This part looks for the strain along [0001] under uniaxial stress that gives Y2SeO2 (P-3m1) a transverse strain of -0.491 %, within 0.050 %. All runs use PBE in VASP. Calculations are only available at the following settings: -2, -1, +1 and +2 %.

We start at -1 %, which gives 0.272 %.

With the value too high at this point, the physics helps: a crystal that is stretched in one direction usually shrinks across it. Following that, the next setting is +1 %, which gave -0.260 %.

A straight line through the last two runs reaches the target at about +1.9 %. The nearest available setting is +2 %, which gives -0.509 %.

This meets the target of -0.491 % within the tolerance, so no further runs are needed.